Target: a band gap of 5.535 eV for SiO2 (P3_221), within 0.010 eV. Setting varied: thickness of a film with (0001) faces. Method: HSE06@PBE in GPAW. Before these calculations, all structures had been relaxed with PBE. Values are available at 7.4, 11, 14.7 and 18.4 Å. Other settings have no entries.

At 7.4 Å, the first run gives 5.317 eV. The first run used a setting at one end of the range. Its result was too low. Only settings on one side are left. The next run uses 14.7 Å and gives 5.505 eV.

The last step helped, but not enough. Next is 18.4 Å. It gives 5.534 eV. That is within the tolerance. In total the search took three runs.

The following table gives every run in order.

```
thickness (Å)  band gap (eV)
7.4                    5.317
14.7                   5.505
18.4                   5.534
```